Using VASP with PBE, I searched for the biaxial strain in the (001) plane at which the volume per atom of AlRu (CsCl type) comes to 13.271 Å³, within 0.020 Å³. The runs are limited to the following settings: -3, -2, -1 and 0 %.

Starting at 0 % gives 13.552 Å³. Stretching a crystal usually gives it more volume. Given that the value is too high, -1 % is the sensible next setting, and it gives 13.411 Å³. A straight line through the last two runs reaches the target at about -2.0 %. The nearest available setting is -2 %, which gives 13.274 Å³. This one is inside the tolerance, and the search ends with three runs.